Finding the shear strain between [001] and [100] that gives NbW2MoS8 (Pmm2) a chosen mean nearest-neighbour distance

At which shear strain between [001] and [100] does the mean nearest-neighbour distance of NbW2MoS8 (Pmm2) reach 2.405 Å, within 0.001 Å? Calculations with r2SCAN+D3(BJ) in VASP 6.6.1 answer this. The possible settings are 0, +1.2, +2.4 and +3.6 %. Values between them were not calculated.

The first run is made at 0 %. The result is 2.412 Å.
A result that is too high at an extreme setting leaves settings on one side only. The search therefore continued with +1.2 %. This run gave 2.408 Å.
A straight line through the last two runs reaches the target at about +2.1 %. The nearest available setting is +2.4 %. It gives 2.405 Å.
This is close enough to the target. The search took three runs in all.

Each run described above is listed below. The rows follow the order of the runs.

```
strain (%)	mean nearest-neighbour distance (Å)
0	2.412
1.2	2.408
2.4	2.405
```